Locating the biaxial strain in the (100) plane that yields a desired density for HfTiN2 (P4/mmm)

Using Quantum ESPRESSO with PBEsol, we search for the biaxial strain in the (100) plane that brings the density of HfTiN2 (P4/mmm) to 10.17 g/cm³ within 0.01 g/cm³. No setting other than -1, -0.5, 0, +0.5 and +1 % can be sampled.

The search begins at 0 %, with a result of 10.10 g/cm³.
The value obtained so far is too low. It is known that stretching a crystal usually lowers its density, so the search moves to -1 % and obtains 10.24 g/cm³.
A linear estimate from the last two points places the target near -0.50 %. We run the closest setting, -0.5 %, and obtain 10.17 g/cm³.
This lies within the tolerance, and the search ends after three runs.